# Matching a target degree of spin polarisation near the Fermi level within crystals that contain rhenium

Goal: one of 9 crystals that contain rhenium with a degree of spin polarisation near the Fermi level of 16.59 %, within 2.00 %. Candidates are calculated singly with PBEsol in GPAW. For the structures, I used the result of a relaxation with rev-vdW-DF2 done before these runs. The candidates and their known mean atomic mass are as follows.

\begin{tabular}{lr}
\hline
candidate & mean atomic mass (u) \\
\hline
ReWTeSe3 (P3m1) & 122 \\
ReWS4 (P-6m2) & 83 \\
ReSnSeS3 (P3m1) & 80 \\
PtReTe4 (P2/m) & 149 \\
ReSnSe4 (P2/m) & 103 \\
ZrReSnSe6 (P3m1) & 97 \\
ReSnSe2S2 (P3m1) & 88 \\
PdReSe2S2 (P3m1) & 86 \\
FeReSe2S2 (P3m1) & 77 \\
\hline
\end{tabular}

Earlier results for crystals that contain rhenium show that those with a higher mean atomic mass mostly have a smaller value of degree of spin polarisation near the Fermi level. I use this to choose the next candidate.

My first run is for ReWTeSe3, and the result is 10.25 %. Too low, so I move to a lower mean atomic mass and pick ReSnSe4 (103 u). The result is 16.98 %. That matches the target of 16.59 % within the tolerance, and I stop after two runs.